Matching a target formation energy within a set of crystals that contain barium

This search asks which of 10 crystals that contain barium reaches a formation energy of −0.40 eV/atom, with a tolerance of 0.10 eV/atom. The calculations use MACE-MPA-0 in MACE and treat the candidates one by one. For each candidate we also know the volume per atom from previous calculations. These values are collected in the following table.

| candidate | structure | volume per atom (Å³) |
|---|---|---|
| BaBiO3 | cubic perovskite | 17.31 |
| BaSrO2 | P4/mmm | 19.83 |
| Ba2ZrTiO6 | Fm-3m | 14.22 |
| BaSrGa8 | C2/m | 22.58 |
| BaSrHfPbO6 | P4_2/mmc | 15.26 |
| Ba2SrCa3Hg4 | Pm | 35.98 |
| BaCaSn2O6 | Imm2 | 13.87 |
| BaMgGa4 | Pmmm | 25.03 |
| BaNaHfBiO6 | F-43m | 14.75 |
| Ba2ZrO4 | I4/mmm | 17.60 |

Earlier results for crystals that contain barium show that those with a larger volume per atom mostly have a higher formation energy as well, and we can use this to guide our choice.

1. A first calculation for Ba2ZrO4 gives −3.19 eV/atom.
2. Since the result is too low, the next candidate should have a larger volume per atom. Ba2SrCa3Hg4, at 35.98 Å³, gives −0.43 eV/atom.

That is close enough to −0.40 eV/atom, which makes this crystal the one we wanted. We needed two runs to find it.